I want to find the strain along [010] under uniaxial stress at which the volume per atom of Si4SnC5 (Cm) reaches 11.24 Å³, within 0.01 Å³, using PET-OMAD-S calculations in UPET. Runs are possible at -1, -0.5, 0, +0.5 and +1 % and at no other setting.

Starting at 0 %, I get 11.30 Å³. Result is too high. From physics, stretching a crystal usually gives it more volume. Next I ran -1 %, and it gave 11.23 Å³. This is within tolerance, so the search ends after two runs.